The aim was to find the share of Se replaced by S at which the mean nearest-neighbour distance of HfSe2 (single layer) reached 2.559 Å, within 0.005 Å. This was done with PBEsol calculations in GPAW. Runs could be performed only at 0, 16.7, 66.7, 83.3 and 100 %.

Starting at 100 %, the first result was 2.533 Å. At the outermost setting the value was too low. This left the settings on one side only, and of these 66.7 % was taken next. It gave 2.558 Å. Since this fell within the tolerance, the search stopped after two runs.